**Searching crystals that contain scandium for a wanted effective electron mass**

We want to find which of 10 crystals that contain scandium has an effective electron mass of 0.858 mₑ, within 0.010 mₑ. We calculate the effective electron mass for one candidate at a time with r2SCAN in VASP. Earlier calculations supply the minimum direct gap for all candidates, and I list them here.

| candidate | structure | minimum direct gap (eV) |
|---|---|---|
| Sc2AlN3 | P-3m1 | 2.280 |
| Y3Sc2GaN6 | P3m1 | 1.401 |
| Sc4InN5 | I4/mmm | 0.605 |
| YSc2InN4 | P4mm | 0.804 |
| Y6ScAlN8 | R-3m | 1.230 |
| Y2ScGaN4 | Cm | 1.743 |
| YSc4BN6 | P3m1 | 1.911 |
| Sc2Al3InN6 | P-3m1 | 2.414 |
| LaSc2AlO6 | P-3m1 | 3.621 |
| Sc2AlGa3N6 | P2/m | 1.923 |

Among crystals that contain scandium, a larger minimum direct gap mostly goes with a larger effective electron mass, according to earlier results. This guides which candidate I pick next.

Our first calculation treats Sc2Al3InN6 and gives an effective electron mass of 0.507 mₑ.

Because the result is too low, we move to a larger minimum direct gap and choose LaSc2AlO6 (3.621 eV). Its result is 0.862 mₑ.

This matches 0.858 mₑ within the tolerance, so the search ends here after two runs.